# Finding the biaxial strain in the (001) plane that gives BN (zinc blende) a set density

Goal: a density of 3.575 g/cm³ ± 0.010 g/cm³ for BN (zinc blende), by varying the biaxial strain in the (001) plane. Calculations: GFN1-xTB, tblite. Runs can be made at -1.5, 0, +1.5 and +3 % only.

At +1.5 %: 3.424 g/cm³. The current value is too low. As stretching a crystal usually lowers its density, -1.5 % is the setting to try next. It gives 3.576 g/cm³. The result is close enough to 3.575 g/cm³, so the search is complete after two runs. An interpolation between the runs gives about -1.48 % for exactly 3.575 g/cm³.